To find which of 15 crystals that contain barium reaches an elastic constant C13 of 81.2 GPa (within 4.0 GPa), I calculated candidates one after the other using MACE-MPA-0+D3(BJ) in MACE.

I have listed the formation energy for every candidate below, as known from earlier calculations.

| candidate | structure | formation energy (eV/atom) |
|---|---|---|
| Ba2Ca2BiAsS | I4mm | -1.3670 |
| Ba2SrTi3O9 | P3m1 | -3.3387 |
| BaSr2Hf3O9 | P4/mmm | -3.6162 |
| BaYbPI | R3m | -1.6360 |
| Ba3SnO5 | I4/mcm | -2.5342 |
| BaNa2MgN2O8 | P-3 | -1.4196 |
| BaTiO3 | R3m | -3.3210 |
| BaHfAl2O6 | P4/mmm | -3.0821 |
| BaSrSO | P4/mmm | -2.3748 |
| BaHfP2O8 | P-3m1 | -3.0940 |
| BaSr2Si6N2O12 | P-3 | -2.8970 |
| BaCaTi2O6 | P4mm | -3.3111 |
| BaYbPCl | R3m | -1.7948 |
| BaTi2SnO6 | P4/mmm | -2.8619 |
| CsBaBr2Cl | P4/mmm | -2.3211 |

The guide here was a trend from earlier results for crystals that contain barium, in which a higher formation energy mostly comes with a lower elastic constant C13.

I started with Ba2SrTi3O9, which gave 46.4 GPa. The value was below the target. Going to a lower formation energy meant BaSr2Hf3O9, at -3.6162 eV/atom, which gave 82.3 GPa. That matches the target of 81.2 GPa, so the search among the crystals ended here after two runs.